Sought is the biaxial strain in the (111) plane at which AlRu (CsCl type) has a density of 7.95 g/cm³ (within 0.01 g/cm³). Calculations with PBEsol in VASP are used for this. No settings other than -0.5, 0, +0.5 and +1 % are accessible for the runs.

The first run is made at 0 %, and 8.06 g/cm³ is obtained.

Because stretching a crystal usually lowers its density, a value that is too high indicates on which side the next setting should lie. The setting +0.5 % was taken and yielded 8.01 g/cm³.

Linear estimation from the last two runs points to about +1.10 %, so +1 % is used as the nearest setting. This yields 7.95 g/cm³.

Since the tolerance is satisfied, the search stops at this point, after three runs.

The table below lists every run described above, in the order in which it was performed.

| strain (%) | density (g/cm³) |
|---|---|
| 0 | 8.06 |
| 0.5 | 8.01 |
| 1 | 7.95 |